Finding the thickness of a film with (001) faces that gives ZrHf2C3 (Immm) a desired density of states near the Fermi level

This section seeks the thickness of a film with (001) faces at which ZrHf2C3 (Immm) attains a density of states near the Fermi level of 0.33 states/eV per atom, to within 0.01 states/eV per atom, using PBE as implemented in CP2K 2026.2. The calculations start from crystal structures that had already been relaxed with PBEsol. Calculations are available only at 4.9, 9.8, 14.7 and 19.6 Å, so the answer can be given only in terms of these settings.

A first calculation at 14.7 Å gives a value of 0.30 states/eV per atom. This is too low, and a single run does not show in which direction the setting should move, so a second run is made at 19.6 Å, giving 0.27 states/eV per atom.

This moved the value away from the target, and the search therefore turns to the other side, at 9.8 Å, which yields 0.33 states/eV per atom. Since this agrees with the target of 0.33 states/eV per atom within the tolerance, no further runs are needed.